Finding the biaxial strain in the (111) plane at which RbZnF3 (cubic perovskite) reaches a given minimum optical phonon frequency

The aim was to find the biaxial strain in the (111) plane at which the minimum optical phonon frequency of RbZnF3 (cubic perovskite) reached 103.5 cm⁻¹, within 0.4 cm⁻¹. Calculations with PBE in the unnamed code were used to answer this. The workflow allowed runs at 0, +0.5, +1 and +1.5 % and at no other settings.

A first calculation was made at 0 %. The result was 111.4 cm⁻¹.

A value that was too high came from the first run, which had used the setting at the end of the range. The search therefore continued with +0.5 % on the only side left, and this run gave 108.8 cm⁻¹.

A linear estimate from the last two runs put the target at about +1.52 %, so the next run was made at the nearest available setting, +1.5 %. It gave 103.3 cm⁻¹.

With the result within the tolerance around the target of 103.5 cm⁻¹, the search was complete after three runs.